Matching a wanted refractive index among crystals with the zinc-blende structure

I had 8 crystals with the zinc-blende structure and wanted one with a refractive index of 2.2, give or take 0.1. Using PBEsol in Quantum ESPRESSO, I calculated the refractive index for one candidate after another. I used crystal structures that had already been relaxed with PBE. Before choosing, it helps to look at the band gap of the candidates, which earlier calculations have already supplied. The table below gathers them.

| candidate | band gap (eV) |
|---|---|
| MgTe | 2.22 |
| MgSe | 2.40 |
| SiC | 1.26 |
| GaP | 1.50 |
| AlP | 1.49 |
| ScN | 2.36 |
| AlN | 3.17 |
| AlAs | 1.39 |

For crystals with the zinc-blende structure, earlier results show a clear tendency: a larger band gap mostly comes with a lower refractive index. I let this guide the choice. I began with ScN and got 2.6. Since the value is too high, I chose AlN, with a band gap of 3.17 eV, which is larger. The result is 2.2. This crystal fits the target of 2.2, and I stopped there after two runs.